## Screening crystals of space group R3m by band gap

This section describes a search over 13 crystals of space group R3m. The target is a band gap of 1.333 eV, with a tolerance of 0.100 eV, and each band gap is computed with BLYP in VASP 6.6.1, one candidate at a time. We took the structures as relaxed with PBEsol and did not relax them again.

Below are the candidates together with their known mean atomic mass.

| candidate | mean atomic mass (u) |
|---|---|
| ZrSi3Ge2C2 | 43.1 |
| Na4Sb4Se7S | 72.7 |
| ZnSnSbAs | 95.2 |
| NaAg3Sb4Se7S | 88.7 |
| TlBAsP | 80.3 |
| Ga5AsP4 | 54.7 |
| Ag4Sb4Se7S | 94.0 |
| ZrSi2N4 | 29.1 |
| BaSrZr2O6 | 50.3 |
| Al5AsP4 | 33.4 |
| GeTe | 100.1 |
| YZnGaO4 | 41.1 |
| InAgAu | 139.9 |

In crystals of space group R3m, as earlier results show, the band gap mostly decreases as the mean atomic mass becomes higher. This served as our guide in the search.

Our first candidate, Al5AsP4, gives a band gap of 1.535 eV. To bring the value down, we take YZnGaO4, which has a higher mean atomic mass (41.1 u). This gives 2.502 eV. With YZnGaO4 the value went the wrong way, contrary to the rule of thumb. This shows that the mean atomic mass alone does not decide the result, and the search goes on. Since the value is too high, the next choice is Na4Sb4Se7S, with a higher mean atomic mass of 72.7 u. Its result is 0.781 eV. A linear estimate from the last two results gives a mean atomic mass of about 62.6 u. The closest remaining candidate is Ga5AsP4, at 54.7 u. It gives 1.293 eV. This is the crystal we were looking for, so the search ends here.